I looked for a crystal among 9 crystals of space group I4_1/a with an elastic constant C11 of 61.7 GPa, within 10.0 GPa, calculating the elastic constant C11 for one candidate at a time with PET-OMAD-S in UPET.

For reference, the candidates and their volume per atom, known from earlier calculations, are:

| candidate | volume per atom (Å³) |
|---|---|
| BiSbO4 | 13.5 |
| ZrGeO4 | 10.4 |
| GeSnO4 | 10.4 |
| SrWO4 | 14.4 |
| SrWS4 | 25.1 |
| WPbS4 | 24.5 |
| SrWSe4 | 28.6 |
| VAlO4 | 10.2 |
| SrMoO4 | 14.4 |

Among crystals of space group I4_1/a, a larger volume per atom has mostly gone with a lower elastic constant C11 in earlier results, and I chose candidates accordingly.

Starting with GeSnO4, I obtain 365.4 GPa.

To bring the result down, I turned to WPbS4, which has a larger volume per atom of 24.5 Å³. Its result is 63.1 GPa.

That is within the tolerance of the target, and I stopped the search at this crystal.